At which strain along [0001] under uniaxial stress does the band gap of ScInN2 (R-3m) come to 1.87 eV, within 0.01 eV? This is found out here by a series of calculations with PBEsol, carried out in VASP 6.6.1. The choice of settings is limited, since a run can be set up only at -0.8, 0, +0.8 and +1.6 %.

First, the calculation is run at 0 %, giving 1.81 eV. Here the result lies too low. To find out which way to go, a second run is needed, and it is made at +0.8 %. A value of 1.75 eV is obtained. If a straight line is drawn through the last two results, the target is reached at about -0.80 %. The run is made at the nearest available setting, -0.8 %, and gives 1.87 eV. The target is therefore met within the tolerance, and the search ends here after three runs.